Which of 13 crystals of space group R3m that contain arsenic has an effective hole mass of 0.187 mₑ, within 0.007 mₑ? We calculate the effective hole mass one candidate at a time with PBE in CP2K. All structures have already been relaxed with PBEsol, and we use them as they are.

The candidates and their minimum direct gaps, known from earlier calculations, appear in the table.

```
candidate    minimum direct gap (eV)
Al4In3As4P3                      0.9
Al5As4P                          2.0
Al4InSb2As3                      0.5
Ga5AsP4                          1.3
Al7SbAs6                         0.9
Ga5As4P                          0.6
Al3InAs2P2                       1.8
AlGa4As5                         0.6
Al2AsP                           2.2
Al4GaSbAs4                       0.7
Al4InAs3P2                       1.2
Al5Sb4As                         0.4
Ga5As2P3                         1.0
```

Earlier results for crystals of space group R3m that contain arsenic show that those with a larger minimum direct gap mostly have a larger effective hole mass, and this guides the choice.

The first candidate is Ga5AsP4, and its effective hole mass comes out at 0.199 mₑ. We are above the target and move to a smaller minimum direct gap: Al4InAs3P2, at 1.2 eV, yields 0.278 mₑ. The result for Al4InAs3P2 moves away from the target, against the rule of thumb, so minimum direct gap does not decide everything. We continue the search. To bring the value down, we take Al5Sb4As, a crystal with a smaller minimum direct gap of 0.4 eV. The result is 0.191 mₑ. The result identifies this crystal as the one sought, which completes the search.